### Which of the crystals of space group Cmm2 has the wanted formation energy

Which of 10 crystals of space group Cmm2 has a formation energy of -2.9810 eV/atom, within 0.0900 eV/atom? We calculate the formation energy with PBE in the unnamed code, one candidate at a time.

The known mean atomic mass of all candidates appears in the following table.

```
candidate    mean atomic mass (u)
Zn3CdTe2Se2                  90.2
ZrFe3Mo3Ge6                  75.6
Zn3CdTe2S2                   78.5
HfTi2NbO8                    41.3
ZrTi2Pb3O9                   63.5
ZrFe3Mo3Si6                  55.0
NbIr2RuO8                    58.9
ZrFe3Mo3Sn6                  96.8
SrZrAg2S4                    65.4
HfTiW2O8                     60.2
```

Earlier results for crystals of space group Cmm2 show that those with a higher mean atomic mass mostly have a higher formation energy, and this guides the choice of the next candidate.

We begin with HfTiW2O8 and obtain -2.4581 eV/atom.

A lower mean atomic mass should bring the value down, so we try ZrFe3Mo3Si6 (55.0 u) and find -0.3423 eV/atom.

With ZrFe3Mo3Si6, the result departs from the target despite the rule of thumb, so the mean atomic mass alone does not settle it. Since the value is too high, we choose HfTi2NbO8, with a lower mean atomic mass of 41.3 u. The calculation gives -2.9866 eV/atom.

So the search ends here, with the crystal it looks for.